**Finding the biaxial strain in the (001) plane that gives InI3 (P2_1/c) a chosen band gap**

Calculations with rev-vdW-DF2 in VASP are used to find at which biaxial strain in the (001) plane the band gap of InI3 (P2_1/c) equals 1.771 eV, within 0.005 eV. Calculations are available only at -3, -1.5, 0, +1.5 and +3 %.

A first run at 0 % yields 1.840 eV. This is above the target. One run does not show which way to go, so a second run is made at +3 %. It gives 1.867 eV. The direction was wrong, so the search turns around to −1.5 %. It gives 1.811 eV. By a linear estimate from the last two runs, the target lies at about −4.7 %. The closest setting that can be used is −3 %, and it gives 1.769 eV. The target is reached within the tolerance, and the search finishes here.